This memo tracks a search: for CsLiWO4 (I-4), what biaxial strain in the plane normal to [001] brings the volume per atom to 19.87 Å³ within 0.05 Å³? Each run uses PBEsol in the unnamed plane-wave code. The choice is restricted to the settings we can actually run, which are -3.96, -2.52, 0 and +3.66 %.

The first run, at 0 %, gives 20.29 Å³.
So far the result is too high. We know that stretching a crystal usually gives it more volume, so that points to -3.96 % as the next setting. It gives 19.77 Å³.
The target lies between the results at -3.96 % and 0 %, so the next run is at -2.52 %, in between. It gives 19.90 Å³.
Good enough: it is inside the tolerance band around 19.87 Å³, so no further runs are needed.